Which of 11 films that contain potassium has an ionisation energy of 3.3 eV, within 0.1 eV? To answer this, PBEsol calculations are run in VASP on one candidate after another.

For each candidate, the band gap is already known from earlier calculations. These values are listed below.

| candidate | crystal structure | film | band gap (eV) |
|---|---|---|---|
| KNaCl2(110) | – | 9 Å, Na at the surface | 4.1 |
| CsKBr2(11-20) | P-3m1 | 4.7 Å | 4.4 |
| KNaF2(11-20) | R-3m | 8.7 Å | 4.8 |
| Rb2KF3(001) | – | 8 Å, Rb at the surface | 4.9 |
| KCl(001) | rock salt | 18.7 Å | 5.0 |
| K5Sr2As3(100) | I4/mmm | 10.8 Å | 0.2 |
| KLaTiO4(100) | P4/nmm | 5.7 Å | 2.4 |
| CsKSe(110) | half-Heusler | 11.3 Å | 1.7 |
| KCaCO3F(11-20) | – | 8 Å, O at the surface | 4.0 |
| K4PdPt(11-20) | R-3m | 10.7 Å | 0.9 |
| CsKSiF6(110) | F-43m | 6.1 Å | 6.7 |

The choice was guided by a trend seen in earlier results for films that contain potassium, namely that a larger band gap mostly comes with a higher ionisation energy. As a starting point, CsKBr2(11-20) is calculated, giving an ionisation energy of 6.2 eV. With the result too high, K4PdPt(11-20) is chosen next for its smaller band gap of 0.9 eV. It gives 3.0 eV. A linear estimate from the two most recent results places the target near a band gap of 1.2 eV. Among the crystals left, CsKSe(110), with 1.7 eV, is closest and yields 3.3 eV. Since this lies within the tolerance, the crystal in question is the one sought, and the search stops after three runs.